For Mg2C3 (Pnnm), we look for the pressure that gives a median optical transition energy of 6.104 eV, accepting a deviation of 0.005 eV. The runs are done with VASP at the mTASK level. The calculations used structures that had first been relaxed with HSE06. In this protocol, the allowed settings are fixed to 0, 3, 6 and 12 GPa. Intermediate settings cannot be run.

We start at 0 GPa and obtain 6.040 eV.

The first run used a setting at one end of the available range, and its result came out too low. Only settings on one side are left to try, so the next run uses 6 GPa. It gives 6.102 eV.

That is close enough to the target, and no further run is needed.